The question here is at which biaxial strain in the (001) plane the volume per atom of Mg2Cu5 (I4/mmm) reaches 13.943 Å³, within 0.020 Å³. I answer it with calculations using PBE in VASP. For reference, the settings that can be run are -1.5, 0, +1.5 and +3 %. Values in between cannot be computed directly.

I start at 0 %, which gives 14.046 Å³. The value so far is too high. Since stretching a crystal usually gives it more volume, the next run moves to -1.5 %, which gives 13.931 Å³. This meets the target of 13.943 Å³ within the tolerance, which ends the search.